To find which of 9 crystals of space group Cmmm has a density of states near the Fermi level of 0.095 states/eV per atom within 0.020 states/eV per atom, we run HSE06 calculations in the unnamed code, one candidate at a time. The table below summarizes what earlier calculations give for the mean nearest-neighbour distance of each candidate.

\begin{tabular}{lr}
\hline
candidate & mean nearest-neighbour distance (Å) \\
\hline
Zr3NbC4 & 2.289 \\
Ti4CN3 & 2.105 \\
Zr3TaC4 & 2.285 \\
HfMo2N & 2.135 \\
Al3Ir5 & 2.578 \\
Zr3VC4 & 2.232 \\
TaW & 2.762 \\
TaWMo4 & 2.725 \\
ScWO4 & 1.965 \\
\hline
\end{tabular}

The choice is guided by earlier results for crystals of space group Cmmm: those whose mean nearest-neighbour distance is larger mostly have a density of states near the Fermi level that is higher.

1. The first candidate is Al3Ir5, with a density of states near the Fermi level of 0.362 states/eV per atom.
2. Too high, so a smaller mean nearest-neighbour distance is called for. The next choice is HfMo2N, at 2.135 Å, and it yields 0.533 states/eV per atom.
3. The outcome for HfMo2N runs against the rule of thumb, so the mean nearest-neighbour distance cannot be all that matters. We proceed with the remaining candidates. With the result above the target, we try ScWO4, whose mean nearest-neighbour distance of 1.965 Å is smaller. Its result is 0.082 states/eV per atom.

That settles it: this is the crystal the search set out to find.